To find the biaxial strain in the (100) plane giving GaInCu2O4 (Pnnm) a volume per atom of 13.676 Å³ (tolerance 0.020 Å³), a series of BLYP calculations was run in SIESTA. Settings other than -1, 0, +1 and +2 % cannot be run.

Run 1 at 0 % gives 13.518 Å³. Given that the present value is too low and that stretching a crystal usually gives it more volume, the appropriate next setting is +1 %. It gives 13.676 Å³. This is within the tolerance, and the search ends.